## Setting the lattice parameter a of TaNbCo6 (P4/mmm) through the pressure

Take TaNbCo6 (P4/mmm). We change its pressure until the lattice parameter a is 3.576 Å, within 0.003 Å. The calculations are PBE, done in VASP. Nothing between the listed points is computed. The available settings are 0, 4, 8, 12 and 16 GPa.

We start at 16 GPa. The result is 3.561 Å. Right now we are too low. From physics, pressure usually shortens the lattice parameters. So the next run should use 8 GPa. That run gives 3.594 Å.

The last two runs define a straight line. That line reaches the target around 12.4 GPa. So we go to 12 GPa, which gives 3.577 Å. This is close enough to 3.576 Å. We are done, after three runs.

This table puts every run from the text in one place. It keeps the order in which they ran.

| pressure (GPa) | a (Å) |
|---|---|
| 16 | 3.561 |
| 8 | 3.594 |
| 12 | 3.577 |